# Screening crystals that contain gallium by longitudinal speed of sound

Task: which of 11 crystals that contain gallium has a longitudinal speed of sound of 3.44 km/s, within 0.20 km/s? We calculate the longitudinal speed of sound with PET-OMat-S in UPET, one candidate at a time.

The table below shows the volume per atom for each candidate. These values come from earlier calculations.

```
candidate	structure	volume per atom (Å³)
Ga3InBAs5	R3m	22.89
GaBAsP	Pmm2	17.15
Al4GaBN6	P3m1	10.08
Li2AlGaTe2Se2	P1	27.09
AgGaS2	P-4m2	22.04
Ga3As2N	I-4m2	19.14
AlGa6InSb8	F-43m	30.85
Li6ZnGa2	C2/m	17.66
ScAl3Ga4N8	Pm	11.68
GaIn5Sb5As	Cm	34.21
Zn3Ga3SbAs2S3	Cm	23.16
```

This rule holds for crystals that contain gallium in earlier results: if the volume per atom is larger, the longitudinal speed of sound is mostly lower. It guides the search.

First we calculate AlGa6InSb8. Its longitudinal speed of sound is 3.84 km/s. The value is above the target. So the next crystal should have a larger volume per atom. GaIn5Sb5As has 34.21 Å³, and it gives 3.47 km/s. This value is close enough to 3.44 km/s. We have found our crystal.